We look for the share of Al replaced by Hg that brings the lattice parameter c of AlCu (C2/m) to 6.9197 Å, with a tolerance of 0.0030 Å, using r2SCAN calculations in the unnamed plane-wave code. The set of available settings is limited to 0, 5, 10 and 20 %.

We start at 5 %, which gives 6.8669 Å.

This is too low. With only one run it is not clear which way to go, so a second run is made at 10 %. It gives 6.8716 Å.

The last step went in the right direction but not far enough, so the next run is at 20 %. It gives 6.9177 Å.

This result is close enough to the target, so no further runs are needed.

The following table gathers the runs described above, listed in the order they were done.

| share replaced (%) | c (Å) |
|---|---|
| 5 | 6.8669 |
| 10 | 6.8716 |
| 20 | 6.9177 |